Finding the biaxial strain in the (001) plane that gives AlCu (P4/mmm) a chosen mean nearest-neighbour distance

The goal here is to find the biaxial strain in the (001) plane at which AlCu (P4/mmm) has a mean nearest-neighbour distance of 2.6126 Å, within 0.0010 Å. We answer this with MACE-MPA-0, using MACE 0.3.16. The runs can only be made at the following settings: 0, +0.75, +1.5 and +2.25 %.

The first run, at 0 %, gives 2.6249 Å. The first run used a setting at one end of the range, and its value came out too high. Only settings on one side remain, so the next run uses +1.5 %. It gives 2.6145 Å.

That step was in the right direction, but short of the target. A run further on, at +2.25 %, gives 2.6096 Å. Neither +1.5 % nor +2.25 % gives a result within the tolerance, although 2.6126 Å lies between their results and no setting exists between them. Of the two, +1.5 % is closer, with 2.6145 Å. If we draw a straight line between the two results, it meets the target at about +1.79 %.